Minimum direct gap of BaTiO3 (R3m) as a function of biaxial strain in the (0001) plane

Calculations with PBEsol in VASP locate the biaxial strain in the (0001) plane that brings the minimum direct gap of BaTiO3 (R3m) to 2.946 eV, within 0.020 eV. The runs are restricted to 0, +1.5, +3 and +4.5 %.

The first run, at +4.5 %, gives 3.060 eV. Since the result at the extreme setting was already too high, the search continues on the one remaining side with +3 %, which gives 2.951 eV. As this lies within the tolerance, no further runs are needed. The search took two runs.